# Target transverse strain for HfSiO4 (I4_1/amd): search over strain along [110] under uniaxial stress

We search for the strain along [110] under uniaxial stress that brings the transverse strain of HfSiO4 (I4_1/amd) to -0.23 %, allowing 0.05 %, using PET-OMAD-S in UPET. We can run the calculation at -1.5, -0.75, +0.75 and +1.5 %, but not at any other setting.

The first run, at -1.5 %, gives 0.54 %.
Setting +0.75 % is tried next and gives -0.26 %. The choice follows from the last result being too high, since a crystal that is stretched in one direction usually shrinks across it.
That meets the target of -0.23 % within the tolerance. The search ends after two runs.